We want to know at which biaxial strain in its plane the band gap of Sb4Se3S3 (single layer) comes to 1.40 eV, allowing 0.01 eV either way. HSE06@PBE calculations in GPAW will tell us. Before these calculations, all structures were relaxed with r2SCAN. The available runs cover 0, +1, +2 and +4 %, and no other settings.

Our first run is at 0 %. The result is 1.63 eV.
Our first run sat at the end of the range of settings, and its value came out too high. Only settings on one side remain, so we try +2 % next, which gives 1.54 eV.
From a straight line through the last two points, the target should lie near +5.1 %. The closest setting we can use is +4 %, and there the result is 1.40 eV.
The result is within the tolerance, and the search is finished after three runs.